### Candidates among bismuth-doped crystals for a specified substitution energy

This brief looks among 14 bismuth-doped crystals for one with a substitution energy of 1.17 eV, with a tolerance of 0.20 eV. Runs use PBE in the unnamed code, one candidate at a time. Known distances to the site's neighbours from earlier calculations, one per candidate:

| candidate | crystal structure | defect | mean distance to neighbours (Å) |
|---|---|---|---|
| Zn3SeS2 | P3m1 | Bi-doped, cell of 48 atoms | 2.6312 |
| SiGe6 | R-3m | Bi-doped, cell of 42 atoms | 2.7278 |
| Sb4Te4SeS | P1 | Bi-doped, cell of 30 atoms | 3.0595 |
| Zr2HfTiO8 | Pm | Bi-doped, cell of 48 atoms | 2.3328 |
| TaWN2 | Pmm2 | Bi-doped, cell of 24 atoms | 2.4700 |
| Ca3PbF8 | P4/mmm | Bi-doped, cell of 48 atoms | 2.5241 |
| Hf3TiN2 | Cc | Bi-doped, cell of 36 atoms | 2.6051 |
| SiGeO4 | P2_1/c | Bi-doped, cell of 48 atoms | 2.1463 |
| Pb5Se3S2 | C2/m | Bi-doped, cell of 30 atoms | 2.9523 |
| MgTiSnTe4 | – | Bi-doped, sheet, cell of 28 atoms | 2.9927 |
| ZrHfGe2O8 | I-4 | Bi-doped, cell of 24 atoms | 2.1218 |
| Si3Ge3N8 | Cc | Bi-doped, cell of 28 atoms | 2.1586 |
| Ta2PdSe3S3 | – | Bi-doped, sheet, cell of 27 atoms | 2.9250 |
| BaSrSi4 | P-3m1 | Bi-doped, cell of 24 atoms | 2.7722 |

I rely on a trend from earlier results for bismuth-doped crystals: those whose distance to the site's neighbours is larger mostly have a substitution energy that is lower.

My first run is for Bi-doped Pb5Se3S2. The substitution energy is 0.93 eV. Below the target, so the next candidate should have a smaller distance to the site's neighbours. Bi-doped BaSrSi4, at 2.7722 Å, gives 0.74 eV. For Bi-doped BaSrSi4, the value went the wrong way, which shows that the distance to the site's neighbours is only part of the picture. Since the value falls short, I move to a smaller distance to the site's neighbours and choose Bi-doped SiGe6 (2.7278 Å). The result is 1.20 eV. It matches the target of 1.17 eV, and I stop after three runs.